Task: find which of 10 crystals that contain gallium has a volume per atom of 20.40 Å³, within 0.30 Å³. The volume per atom is calculated for one candidate at a time with PBE+D3(BJ) in GPAW. The mean atomic mass is available for all candidates beforehand:

| candidate | structure | mean atomic mass (u) |
|---|---|---|
| GaAlSb2 | P-4m2 | 85 |
| GaIn3Te4 | Pm | 116 |
| GaS | P6_3/mmc | 51 |
| Ga2SbP | P-4m2 | 73 |
| Al3Ga5Te2Se3S3 | P3m1 | 64 |
| Ga3AsP2 | P3m1 | 58 |
| AlGa2P3 | P3m1 | 43 |
| GaIn3Se4 | Cm | 91 |
| GaAuBr4 | Cmmm | 98 |
| YGaSe3 | P3m1 | 79 |

Within crystals that contain gallium, candidates with a higher mean atomic mass have mostly shown a larger volume per atom in earlier results, which directs the selection.

First, YGaSe3 is calculated. Its volume per atom is 26.12 Å³. This is too high, so the next candidate has a lower mean atomic mass: AlGa2P3, with 43 u. It gives 20.54 Å³. The search stops here, since this crystal matches 20.40 Å³.